# On the ionisation energy of films that contain oxygen and the search for a target value

Among 16 films that contain oxygen, we seek one with an ionisation energy of 3.473 eV within 0.200 eV. The ionisation energy is calculated for one candidate at a time with HSE06@PBE in GPAW 26.7.0. All calculations were performed on structures previously relaxed at the r2SCAN level.

The following table gives the band gap of the candidates, taken from previous calculations.

```
candidate	crystal structure	film	band gap (eV)
LiInO2(110)	I4_1/amd	4.6 Å	2.522
TaAlO4(110)	I4_1md	4.6 Å	5.748
TaNbO5(010)	P2_1/m	5.7 Å	4.241
MgZnO2(010)	Cm	4.9 Å	3.864
RbO(100)	Immm	6.2 Å	2.255
YAsO4(001)	I4_1/a	11.1 Å	5.817
Ga2O3(0001)	R-3c	6.7 Å	4.729
ZrHfO4(010)	Pc	10.1 Å	5.260
SiGeO4(100)	Cmmm	9.1 Å	4.591
CsO(010)	Immm	12.7 Å	2.571
AlPO4(110)	C222_1	5.1 Å	7.702
GeO2(001)	P4_12_12	12.6 Å	4.051
SiO2(0001)	P3_221	7.3 Å	5.634
Zn2CdO3(100)	Cmc2_1	10.1 Å	2.358
Li2SiO3(110)	Cmc2_1	14.0 Å	5.844
BaO(001)	rock salt	13.7 Å	3.345
```

The choice of the next candidate is informed by earlier results for films that contain oxygen, in which the ionisation energy tends to be higher where the band gap is larger.

Calculation of the ionisation energy of ZrHfO4(010), the first candidate, gives 8.210 eV. The value lies above the target. The next candidate, RbO(100), has a smaller band gap of 2.255 eV and gives 3.359 eV. This identifies the crystal sought, and no further candidates need to be examined.